### Finding the pressure that gives NaLaSn2O6 (Fm-3m) a chosen band gap

At what pressure does the band gap of NaLaSn2O6 (Fm-3m) reach 5.171 eV, within 0.040 eV? Calculations with r2SCAN0 in the unnamed code answer this. Structure relaxation was done separately, with r2SCAN. The choice of settings is fixed. Calculations can be done at 0, 2.5, 5, 7.5 and 10 GPa, and at no other values.

Run one is at 7.5 GPa. It yields 5.354 eV.

The result is too high. One run says nothing about direction. So 5 GPa is tried. The result is 5.164 eV. At 5 GPa, the result of 5.164 eV meets the target. In total, two runs were made.